# Adjustment of pressure to set the lattice parameter c of GaN (wurtzite)

Target: lattice parameter c of GaN (wurtzite) equal to 5.1636 Å ± 0.0030 Å, varying the pressure. Method: PBEsol, run in VASP. Runs can be performed at 0, 2.5, 5 and 7.5 GPa, and at no other setting.

Run 1: at 0 GPa, result 5.1836 Å.

It is known that pressure usually shortens the lattice parameters. With the present value too high, the next run uses 2.5 GPa and gives 5.1616 Å.

The deviation from 5.1636 Å is within the tolerance. The search is complete after two runs.